We look for the strain along [111] under uniaxial stress that brings the mean nearest-neighbour distance of Cs2AgBiBr6 (Fm-3m) to 3.049 Å, allowing a deviation of 0.001 Å. Each run uses PET-MAD-S 1.6 in UPET. Keep in mind that the crystal can be computed at -2.25, -1.5, -0.75 and 0 % only.

At −2.25 %, the first calculation gives 3.038 Å. The value so far is too low. Since stretching a crystal usually moves its atoms apart, the next setting to try is −0.75 %, which gives 3.049 Å. Since this value lies within the tolerance, no further run is needed.